Searching among crystals of space group Pm for a given effective electron mass

Among 12 crystals of space group Pm, which reaches an effective electron mass of 0.324 mₑ to within 0.030 mₑ? CP2K calculations with PBEsol, one candidate at a time, will tell. Structures were relaxed beforehand with PBE. The candidates and their band gaps, as obtained in earlier calculations:

| candidate | band gap (eV) |
|---|---|
| TiSi2SnO8 | 1.45 |
| ZrHfGe2O8 | 3.54 |
| ZrHfSiGeO8 | 3.68 |
| Si5GeN8 | 3.90 |
| HfSi2GeO8 | 1.88 |
| Al5GaAs5P | 1.17 |
| Ta3SbO10 | 0.83 |
| Si4GeSnN8 | 2.78 |
| Si13Ge3 | 0.54 |
| WSnO5 | 0.35 |
| Zn8Te3Se3S2 | 0.30 |
| ZrHfSi2O8 | 4.10 |

In earlier results for crystals of space group Pm, band gaps and effective electron masses mostly rise together: a larger band gap, a larger effective electron mass. The selection follows this trend.

First run: HfSi2GeO8, giving 0.506 mₑ. Too high, so next comes a crystal with a smaller band gap: Al5GaAs5P, at 1.17 eV. It gives 0.307 mₑ. The crystal fits the target 0.324 mₑ. The search is finished.